## Crystals that contain aluminium with a chosen formation energy

Here we look for a crystal among 10 crystals that contain aluminium with a formation energy of −0.5619 eV/atom, within 0.1000 eV/atom, calculating the formation energy with r2SCAN in GPAW candidate by candidate.

The mean nearest-neighbour distance of each candidate comes from earlier calculations and is collected in the following table.

\begin{tabular}{lrr}
\hline
candidate & structure & mean nearest-neighbour distance (Å) \\
\hline
Sc2AlInN4 & Cmmm & 2.173 \\
LaAl2Cu3O6 & C2/m & 1.909 \\
AlGa2SbAs2 & I-4m2 & 2.505 \\
Al3Cu2Ag & P2/m & 2.617 \\
AlGaInSb3 & P3m1 & 2.683 \\
Al2AsP & P-4m2 & 2.404 \\
La3AlO6 & Cmc2\_1 & 2.069 \\
AlGeP & P3m1 & 2.382 \\
CaHfAl2O6 & R32 & 1.934 \\
Al2Co & P4/mmm & 2.433 \\
\hline
\end{tabular}

Earlier results for crystals that contain aluminium show that those with a larger mean nearest-neighbour distance mostly have a higher formation energy, which helps guide the choice.

The search starts with CaHfAl2O6, which gives −3.3122 eV/atom. Since the result is below the target, a crystal with a larger mean nearest-neighbour distance comes next. Al2Co, at 2.433 Å, gives −0.3736 eV/atom. A straight line through the last two results puts the target at a mean nearest-neighbour distance of about 2.401 Å. Of the candidates left, Al2AsP comes nearest, at 2.404 Å, and gives −0.6888 eV/atom. After three runs, the search ends without a match. The results so far and the rule that guided the search point to a mean nearest-neighbour distance between 2.404 Å and 2.433 Å, but none of the untried candidates falls in that range. The closest result was that of Al2AsP, at −0.6888 eV/atom.